Our target is a mean nearest-neighbour distance of 2.3789 Å for Co2Cu (P-3m1), within 0.0020 Å, and the setting to vary is the thickness of a film with (10-10) faces. Each run is a MACE-MPA-0 calculation in MACE. The choice is limited, as the calculations can be carried out only at 4.3, 6.4, 8.5 and 10.7 Å.

The first run, at 6.4 Å, gives 2.3991 Å.

So far the value is too high, and with a single run there is no telling which direction helps. At 8.5 Å, the second run gives 2.4118 Å.

The last change made matters worse, so we switch to the other side and run at 4.3 Å. The result is 2.3783 Å.

Close enough to the target of 2.3789 Å, that result ends the search.

Below, the runs are listed one by one, in the same order as they were performed.

```
thickness (Å)  mean nearest-neighbour distance (Å)
6.4                                         2.3991
8.5                                         2.4118
4.3                                         2.3783
```